## A search over the biaxial strain in its plane for a desired mean nearest-neighbour distance in Ga6Te3Se2S (single layer)

The aim is to determine the biaxial strain in its plane at which the mean nearest-neighbour distance of Ga6Te3Se2S (single layer) reaches 2.5126 Å to within 0.0020 Å. The question is addressed through calculations with MACE-MPA-0 in MACE. Runs were possible at 0, +1, +2 and +3 % only, and the discussion below is confined to these settings.

At 0 %, the initial calculation yields a value of 2.5008 Å. At +1 %, the calculation gives 2.5082 Å. This setting was selected because the preceding value was too low and because stretching a crystal usually moves its atoms apart.

A linear estimate based on the last two runs places the target near +1.6 %. The closest setting that can be used is +2 %, and there the result is 2.5161 Å. A linear interpolation between the results for +1 % and +2 % suggests that the target of 2.5126 Å would be reached at approximately +1.6 %. These two settings are neighbours, however, and neither yields a result within the tolerance, so the search ends without a match. The closer of them is +2 %, with 2.5161 Å.